Search over share of In replaced by Ga for a target density in In2AsP (Pmn2_1)

At which share of In replaced by Ga does the density of In2AsP (Pmn2_1) come to 5.035 g/cm³, within 0.020 g/cm³? Calculations with PBEsol in the unnamed code are used to answer this. Runs are possible at 0, 25, 50, 75 and 100 % only, so the answer has to be one of these settings.

A first run is made at 0 % and gives 5.215 g/cm³. A value above the target came from the very first run, which used an extreme setting. Only the settings on the opposite side are left, and 25 % is tried next, giving 5.139 g/cm³.

A straight line through the last two runs reaches the target at about 59 %. The nearest available setting is 50 %, which gives 5.046 g/cm³. That result lies close enough to 5.035 g/cm³, so no further run is needed.